Screening of crystals that contain sodium for a target band gap

Among 9 crystals that contain sodium, a crystal with a band gap of 1.20 eV, within 0.20 eV, was sought. The band gap was calculated for one candidate at a time with PBE in Quantum ESPRESSO.

For each candidate, the formation energy is available from earlier calculations and is given in the following table.

| candidate | structure | formation energy (eV/atom) |
|---|---|---|
| NaBiSe2 | P3m1 | -0.61 |
| NaIn | Fd-3m | -0.15 |
| Na4MgZnSi2O8 | P1 | -2.29 |
| NaCl | CsCl type | -1.69 |
| NaAgCl2 | P4/mmm | -1.15 |
| NaLiS2 | P6_3/mmc | -0.89 |
| Na3Bi | Fm-3m | -0.37 |
| Na4HCl3 | Pm-3m | -1.39 |
| NaYSe2 | R-3m | -1.72 |

Earlier results for crystals that contain sodium show that those with a higher formation energy mostly have a smaller band gap. This trend guided the choice of candidates. For NaLiS2, the first candidate, the calculated band gap is 0.89 eV. The value lies below the target. NaAgCl2, whose formation energy is lower at -1.15 eV/atom, was calculated next and gives 1.36 eV. With this result within the tolerance, the search is complete. It required two runs.